For Ti3Se2O4 (C2), the density should come to 2.73 g/cm³, within 0.01 g/cm³. Calculations with PET-OMat-S in UPET 0.3.1 determine the biaxial strain in the (001) plane needed. Calculations are available only at the following settings: -3, -1.5, 0, +1.5 and +3 %.

The search begins at 0 %, with a result of 2.65 g/cm³.

So far the result is too low. It is known that stretching a crystal usually lowers its density. The search therefore continues with −3 % and obtains 2.73 g/cm³. With this value inside the tolerance, no further runs are needed.